We want the band gap of Y2Si2O7 (C2/m) at 5.47 eV, within 0.01 eV, and need the strain along [001] under uniaxial stress that gets us there. Method: r2SCAN, program: VASP. The available settings are limited to 0, +1, +2 and +3 %, and the answer must be sought among these.

Starting point 0 %, result 5.44 eV. First run was at the edge of the available settings, and the value fell short. That leaves only settings on one side to try. Running +2 % next: 5.51 eV. Going by a linear estimate, about +0.9 %. The nearest setting is +1 %, giving 5.48 eV. That meets the target: +1 % gives 5.48 eV, after three runs.